Among 12 crystals that contain aluminium, we seek one whose formation energy is -1.48 eV/atom within 0.10 eV/atom, calculating candidates one by one with PBE in the unnamed plane-wave code.

Each candidate comes with a known mean atomic mass, listed here.

| candidate | structure | mean atomic mass (u) |
|---|---|---|
| AlNi2Cu | P3m1 | 52.0 |
| Al5GaAs6 | C2/m | 54.5 |
| Al9Ru2 | P2_1/c | 40.5 |
| ScAlSi2O7 | C2 | 21.8 |
| ScAlO3 | cubic perovskite | 24.0 |
| GaAlAs2 | P-4m2 | 61.6 |
| AlAg6As | Pmm2 | 93.6 |
| CaAl4O7 | C2/c | 21.7 |
| AlCo4SiO8 | F-43m | 29.9 |
| Al4SbAs2P | Amm2 | 51.3 |
| AlFe6SbN2 | Fm-3m | 51.2 |
| AlIn2N3 | P6_3mc | 49.8 |

Among crystals that contain aluminium, a higher mean atomic mass mostly goes with a higher formation energy, according to earlier results. The search uses this trend to pick the next candidate.

AlAg6As comes first and gives 0.01 eV/atom.

The next candidate, GaAlAs2, has a lower mean atomic mass of 61.6 u, chosen because the last result was too high. Its result is -0.42 eV/atom.

This is too high, so a crystal with a lower mean atomic mass is next: Al9Ru2, with 40.5 u. It gives -0.37 eV/atom.

Contrary to the rule of thumb, Al9Ru2 takes the value further from the target, which shows that the mean atomic mass alone does not decide it. The search goes on. Since the result exceeds the target, the next choice is CaAl4O7, whose mean atomic mass of 21.7 u is lower. It yields -3.03 eV/atom.

A linear estimate from the last two results places the target near a mean atomic mass of 32.7 u. The closest remaining candidate is AlCo4SiO8 (29.9 u), which yields -1.52 eV/atom.

This crystal is the one sought, which ends the search after five runs.